This entry records a search for the thickness of a film with (111) faces that brings the mean nearest-neighbour distance of Ni (fcc) to 2.4824 Å, with a tolerance of 0.0006 Å. Each run uses EAM in LAMMPS 22 Jul 2025. Results can only be obtained for 4, 8, 12 and 16 Å.

At 8 Å, the first calculation gives 2.4798 Å. This is too low, and a single run does not show which way to move, so a second run is made at 16 Å. It gives 2.4844 Å. Since the target falls between the values at 8 Å and 16 Å, 12 Å is tried next. It gives 2.4828 Å. The result is within the tolerance, and no further runs are needed.